A maximum zone-centre phonon frequency without LO shift of 1205.9 cm⁻¹, within 10.0 cm⁻¹, is sought among 14 crystals that contain gallium. Candidates are calculated one after another with PET-OMat-S in UPET. The bulk modulus of every candidate is known from earlier calculations. It is listed in the following table.

```
candidate    structure  bulk modulus (GPa)
Ga2InB3N6         P3m1               211.2
GaCd3N           Pm-3m                64.1
Al2GaSb2As        Imm2                50.9
Ga2In2Te5S          Cm                18.4
AlGaAg2Te4          Pc                41.2
GaIn2Sb3         I-4m2                37.1
Ga2CoCu         Pmn2_1               116.8
AlGa4Sb3As2        R3m                49.3
Al3Ga4As7          R3m                62.5
Al2Ga6AsP7        P3m1                75.9
Y2ScGaN4          R-3m               168.1
Ga2InSbN2        I-4m2                81.7
LaGaNi2Si         I4mm               101.2
AlGaNi4Re2        C2/m               209.3
```

For crystals that contain gallium, earlier results link a higher bulk modulus with a higher maximum zone-centre phonon frequency without LO shift in most cases. The choice of the next candidate followed this rule.

The search begins with Ga2InSbN2, which gives 461.4 cm⁻¹. This lies below the target. A higher bulk modulus is needed. Ga2InB3N6 has 211.2 GPa and gives 1210.3 cm⁻¹. This crystal is therefore the one sought.